**Screening films with (010) faces for a given electron affinity**

Which of 16 films with (010) faces has an electron affinity of 2.28 eV, within 0.10 eV? The electron affinity is calculated with PBEsol in SIESTA 5.4.2, one candidate at a time. All structures were first relaxed with r2SCAN. The calculations here used those structures. The following table lists the band gap of the candidates. All values come from earlier calculations.

```
candidate        crystal structure    film  band gap (eV)
BaNiF4(010)                 Cmc2_1  14.4 Å          0.546
Nb2O5(010)                    Pmmn  19.3 Å          1.119
AlGa2As2P(010)                  Cm   4.0 Å          1.858
ZrHfSe4(010)                P2_1/m   4.0 Å          1.511
BaSnS2(010)                 P2_1/c   6.0 Å          2.073
AlGaAsP(010)                    Cm   5.9 Å          0.386
YSc5N6(010)                   Cmmm   6.8 Å          0.178
Lu2Se3(010)                   Immm   8.3 Å          1.427
Ga2InSb3(010)                 Imm2  20.2 Å          0.408
AlGaIn4N6(010)                  Cm   5.1 Å          0.255
ZnPbO2(010)                 P2_1/m   5.5 Å          2.476
SrSnS2(010)                 P2_1/c  11.7 Å          1.617
YSc2AlInN5(010)               Imm2   6.9 Å          0.841
ZnHg2Te3(010)                 Imm2  13.3 Å          0.882
TaAsO(010)                  P2_1/c   5.6 Å          0.182
Na2HfZnO4(010)                C2/m   6.3 Å          2.439
```

In earlier results for films with (010) faces, the band gap and the electron affinity mostly move in opposite directions. A larger band gap thus points to a smaller electron affinity. This guides the choice.

We start with YSc5N6(010). The calculated electron affinity is 3.40 eV. This lies above the target. We therefore try Nb2O5(010), whose band gap is larger, at 1.119 eV. Its result is 4.61 eV. For Nb2O5(010), the value moved away from the target, contrary to the rule of thumb. The band gap alone does not decide the result. We continue. Since the result is too high, ZnPbO2(010) comes next. Its band gap of 2.476 eV is larger. The calculation gives 2.36 eV. This is the crystal that was looked for. The search took three runs.